We search 15 crystals of space group R3m that contain sulfur for a band gap of 0.43 eV, within 0.09 eV, with one HSEsol calculation in VASP per candidate. Structural relaxation was carried out beforehand with r2SCAN.

Each candidate's mean atomic mass, already known, is listed in the table.

| candidate | mean atomic mass (u) |
|---|---|
| AlCdSbS | 73.30 |
| InCdSbS | 95.26 |
| Cd5Te4S | 110.45 |
| IrHS2 | 64.34 |
| MgZn4S5 | 44.61 |
| Zn3CdHgS5 | 66.94 |
| Zn5Se2S3 | 58.10 |
| ZnHgTeS | 106.41 |
| ZnAlSbS | 61.55 |
| Cd5Se2S3 | 81.62 |
| AlHgSbS | 95.35 |
| Hg5Se2S3 | 125.71 |
| Tl3AsS3 | 112.03 |
| MnAlSbS | 58.94 |
| Zn3Cd2Se2S3 | 67.51 |

Earlier results for crystals of space group R3m that contain sulfur show that those with a higher mean atomic mass mostly have a smaller band gap, which guides the choice.

We start with MnAlSbS, whose band gap comes out as 1.20 eV. The value exceeds the target, so Cd5Se2S3, with a higher mean atomic mass of 81.62 u, comes next and gives 1.49 eV. Against the rule of thumb, Cd5Se2S3 moved the result away from the target. The mean atomic mass is evidently not the only factor, and the search goes on. Since the result is too high, we turn to a higher mean atomic mass and take ZnHgTeS (106.41 u). It gives 0.47 eV. The search therefore ends here, with this crystal as the one sought.